Calculations with PBEsol in VASP are used to find out at which pressure the volume per atom of TaNb4VN6 (P4/mmm) equals 10.22 Å³, to within 0.01 Å³. Only the settings 0, 2.5, 5 and 10 GPa can be computed.

The search starts at 5 GPa, where the result is 10.07 Å³. The next setting follows from the fact that pressure lowers the volume per atom. Since the value so far is too low, the run is made at 0 GPa, and the result is 10.22 Å³. That is close enough to the target of 10.22 Å³, and the search stops after two runs.